**Tuning the density of states near the Fermi level of NiSi (P2_13) by share of Si replaced by Bi**

Using VASP with LAK, runs at several values of the share of Si replaced by Bi are made until the density of states near the Fermi level of NiSi (P2_13) is within 0.001 states/eV per atom of 0.321 states/eV per atom. Each crystal structure had first been relaxed with PBEsol, and these calculations build on that. Runs are available only at the following settings: 0, 6.25, 12.5 and 25 %.

The search starts at 6.25 %, which gives 0.323 states/eV per atom. The value is above the target, and a single run cannot tell the direction. A second run at 0 % gives 0.321 states/eV per atom. That is within the tolerance of the target, so the search ends after two runs in total.